We searched 11 crystals that contain molybdenum for one with a Grüneisen parameter of 1.2, within 0.1, computing the Grüneisen parameter of each candidate in turn with PET-OMAD-S in UPET. The shear modulus of every candidate is available from earlier calculations and is collected here.

| candidate | shear modulus (GPa) |
|---|---|
| CaMoS4 (I4_1/a) | 14.75 |
| TaMo (Cmmm) | 61.20 |
| TaMo2 (I4/mmm) | 83.68 |
| WMo3 (Fm-3m) | 99.35 |
| SrMoO4 (I4_1/a) | 32.34 |
| AlRu2Mo (Heusler) | 88.17 |
| Mo3Si (Pm-3n) | 136.75 |
| TaMo3 (P4/mmm) | 83.97 |
| TaW2Mo (Pmmm) | 96.23 |
| NbMo2B6 (R-3m) | 168.82 |
| TaMo2 (Fmmm) | 78.06 |

Earlier results for crystals that contain molybdenum show that those with a higher shear modulus mostly have a larger Grüneisen parameter, which guides the choice among these candidates.

1. A first calculation for TaMo3 yields a Grüneisen parameter of 1.6.
2. The result exceeds the target, so the next choice was SrMoO4, with its lower shear modulus of 32.34 GPa. It gives 1.2.

That is close enough to the target, 1.2, and the search ends with this crystal after two runs.